# Search over strain along [0001] under uniaxial stress for a chosen volume per atom of TaNbN2 (P-6)

The task is to find the strain along [0001] under uniaxial stress at which TaNbN2 (P-6) has a volume per atom of 11.331 Å³, to within 0.009 Å³. I use PBEsol in GPAW for the runs. Only the following settings can be used for a run: 0, +1, +2 and +3 %.

The first run, at 0 %, gives 11.216 Å³. At this point the result was too low. It is known that stretching a crystal usually gives it more volume, so the next run used +1 % and gave 11.276 Å³. The straight line through the last two results crosses the target at about +1.9 %. At the nearest setting, +2 %, I get 11.335 Å³. That is within the tolerance, so the search stops here.